### Progress report: searching sheets that contain platinum for a given band gap

This search covers 10 sheets that contain platinum. The target is a band gap of 1.07 eV, with a tolerance of 0.04 eV, and I calculate the candidates singly with PBE+D3(BJ) in the unnamed plane-wave code.

Here are the known values of the mean nearest-neighbour distance for the candidates, taken from earlier calculations.

| candidate | form | mean nearest-neighbour distance (Å) |
|---|---|---|
| PtSnS4 | 3 layers | 2.43 |
| TiPtTeSe3 | single layer | 2.51 |
| CdPtSb3 | 3 layers | 2.84 |
| Pt2TeSe3 | 2 layers | 2.57 |
| HfPtTe2Se2 | single layer | 2.62 |
| HfPt2Se6 | 2 layers | 2.54 |
| PtS2 | 4 layers | 2.39 |
| NbPt2Se3S3 | single layer | 2.47 |
| Pt4Se7S | single layer | 2.48 |
| PdPtCl4 | 2 layers | 2.31 |

To choose the next candidate, I relied on earlier results for sheets that contain platinum: in these, a larger mean nearest-neighbour distance mostly comes with a smaller band gap.

The first calculation, for NbPt2Se3S3, gives 0.00 eV.

The value is too low. So the next pick is PdPtCl4, whose mean nearest-neighbour distance is smaller, at 2.31 Å. It gives 1.07 eV.

I therefore ended the search here, since this is the crystal I set out to find.